# Finding the shear strain between [110] and [001] that gives CoSi2 (fluorite) the Fermi velocity we want

We want to find the shear strain between [110] and [001] at which CoSi2 (fluorite) has a Fermi velocity of 7.83 ×10⁵ m/s, give or take 0.02 ×10⁵ m/s. To get there, we run HLE17 in VASP 6.6.1. Before any of this, the crystal structures were relaxed using r2SCAN. We can only run it at 0, +2.25, +4.5 and +6.75 %, so those are the settings to pick from.

We start at +2.25 % and get 7.64 ×10⁵ m/s.
The value is below the target, but one run doesn't tell us which way to move. At +4.5 % we get 7.49 ×10⁵ m/s.
The linear estimate from the last two runs puts the target at about -0.6 %. At 0 %, the nearest option, we get 7.82 ×10⁵ m/s.
This is close enough to 7.83 ×10⁵ m/s, within the tolerance, so the search is done after three runs.

The table below lists every run described so far, in the order it was made.

| strain (%) | mean Fermi velocity (×10⁵ m/s) |
|---|---|
| 2.25 | 7.64 |
| 4.5 | 7.49 |
| 0 | 7.82 |